Among 12 crystals that contain ruthenium, the search is for one with a density of 6.257 g/cm³ within 0.300 g/cm³, using PBEsol calculations in VASP 6.6.1, one candidate at a time. Known in advance, the mean atomic mass of the candidates is shown below.

| candidate | structure | mean atomic mass (u) |
|---|---|---|
| RuS3 | P2_1/m | 49 |
| ScRu3 | I4/mmm | 87 |
| RuMo | WC type | 99 |
| NbRu | P4/mmm | 97 |
| Li2RuN2 | P-3m1 | 29 |
| RuMoP | Pnma | 76 |
| Ti3RuO8 | Cmmm | 31 |
| RuS2 | Pa-3 | 55 |
| RuSb2 | Pnnm | 115 |
| RuOs | WC type | 146 |
| Zn5Ru4Sn7 | P1 | 98 |
| RuCO3 | R-3c | 32 |

The choice draws on earlier results for crystals that contain ruthenium: those with a higher mean atomic mass mostly show a higher density. Starting with Zn5Ru4Sn7, the calculation gives 8.691 g/cm³. The value lies above the target, so the search turns to a lower mean atomic mass and takes RuMoP, at 76 u. This gives 9.517 g/cm³. Moving away from the target, the result for RuMoP goes against the rule of thumb, and the mean atomic mass is evidently not all that counts. The search goes on. With the result too high, RuS3 is chosen for its lower mean atomic mass of 49 u. It yields 4.674 g/cm³. The last two results, joined by a straight line, point to a mean atomic mass near 58 u. Next is RuS2, whose mean atomic mass of 55 u is closest, and it gives 6.319 g/cm³. This crystal is the one the search was looking for, found after four runs.